**Matching a target volume per atom across crystals of space group P6_3/mcm**

For 13 crystals of space group P6_3/mcm, PBE calculations in VASP 6.6.1 determine the volume per atom one crystal at a time until one matches 18.9 Å³ within 0.3 Å³. The table below lists the mean atomic mass of each candidate, which is already known.

| candidate | mean atomic mass (u) |
|---|---|
| Zr5Si3 | 68 |
| Hf5Si3 | 122 |
| Fe5Si3 | 45 |
| Ta2V3Si3C | 68 |
| Zr2V3Au3 | 116 |
| Nb5Si3 | 69 |
| Ti5Si3 | 40 |
| Hf5NiSb3 | 146 |
| Zr3Mn2SiSn3 | 85 |
| V5Si3 | 42 |
| Zr5FeSn3 | 96 |
| Zr5CoSb3 | 98 |
| Hf2Mn3CuBi3 | 135 |

Earlier results for crystals of space group P6_3/mcm show that those with a higher mean atomic mass mostly have a larger volume per atom. This guides the choice among the candidates.

V5Si3 comes first and gives a volume per atom of 13.3 Å³.

Since the value is too low, we move to a higher mean atomic mass and calculate Zr5CoSb3 (98 u), which yields 20.8 Å³.

A straight line through the last two results puts the target at a mean atomic mass of about 84 u. Among the remaining candidates, Zr3Mn2SiSn3 comes nearest (85 u), and it gives 19.8 Å³.

A linear estimate through the last two results gives a mean atomic mass of about 73 u for the target. Nb5Si3, at 69 u, comes closest among those left and yields 16.3 Å³.

The search ends without a match. The results so far and the rule that guides the search indicate that the wanted crystal should have a mean atomic mass between 69 u and 85 u, but no untried candidate falls in that range. The closest result is that of Zr3Mn2SiSn3, at 19.8 Å³.